# Which of the elemental crystals has the transverse speed of sound we want?

Using PBE in GPAW, I calculate the transverse speed of sound of 9 elemental crystals one by one until one comes to 0.985 km/s, within 0.100 km/s.

Here is the mean nearest-neighbour distance of each candidate, as known from previous calculations.

| candidate | mean nearest-neighbour distance (Å) |
|---|---|
| Cu (fcc) | 2.575 |
| Au (hcp) | 2.924 |
| Fe (I4/mmm) | 2.430 |
| Te (P3_221) | 2.884 |
| Fe (fcc) | 2.472 |
| Sb (Pm-3m) | 3.108 |
| Sn (I4/mmm) | 3.313 |
| Au (fcc) | 2.952 |
| Si (Cmcm) | 2.356 |

Among elemental crystals, earlier results show that a larger mean nearest-neighbour distance mostly comes with a lower transverse speed of sound. So I use the mean nearest-neighbour distance to decide which candidate to try.

For Fe (I4/mmm), the first candidate, I get a transverse speed of sound of 3.744 km/s. The result is above the target. I therefore choose Sb, with a larger mean nearest-neighbour distance of 3.108 Å, and get 1.844 km/s. This is too high, so I take a crystal with a larger mean nearest-neighbour distance next: Sn, whose mean nearest-neighbour distance is 3.313 Å. It gives 0.985 km/s. This is the crystal I was after, which ends the search.